### Target density: a search among crystals with the antifluorite structure

The aim is to find, among 11 crystals with the antifluorite structure, one with a density of 7.30 g/cm³ within 0.50 g/cm³. Candidates are calculated one by one using MACE-MPA-0 in MACE. The mean atomic mass of each candidate is already known and is listed below.

```
candidate  mean atomic mass (u)
Cd2Pt                       140
Hg2Sn                       173
Be2Ge                        30
Ti2Pt                        97
Ir2P                        138
K2S                          37
Ir2Sb                       169
Al2Rh                        52
Ag2Se                        98
K2Te                         69
Rb2Se                        83
```

Among crystals with the antifluorite structure, a higher mean atomic mass has mostly gone with a higher density in earlier results. The search uses this to decide which candidate to try.

The first candidate is Hg2Sn, with a calculated density of 9.71 g/cm³.

As the value exceeds the target, a crystal with a lower mean atomic mass is chosen next. This is Cd2Pt, at 140 u, and the result is 10.42 g/cm³.

This goes against expectation: Cd2Pt brings the value further from the target, so factors other than the mean atomic mass play a part. The search proceeds. Since the value is too high, Ag2Se is tried next because of its lower mean atomic mass of 98 u. Its result is 7.35 g/cm³.

That matches the target within the tolerance, and the search stops.